# Biaxial strain in the (001) plane as a handle on the mean nearest-neighbour distance of Sr3ZrTi2O9 (P4/mmm)

For Sr3ZrTi2O9 (P4/mmm), the task is to tune the biaxial strain in the (001) plane until the mean nearest-neighbour distance is 2.1542 Å to within 0.0020 Å. The calculations were done with PBE in VASP 6.6.1. We can only run at -3, -1.5, 0, +1.5 and +3 %, which means the closest match among those is the best we can report.

At 0 %, the first calculation comes out at 2.1443 Å. As the value is too low and stretching a crystal usually moves its atoms apart, the search shifts to +1.5 %. That run gave 2.1555 Å. That sits within the tolerance of the target, so no further runs are needed. Total: two runs.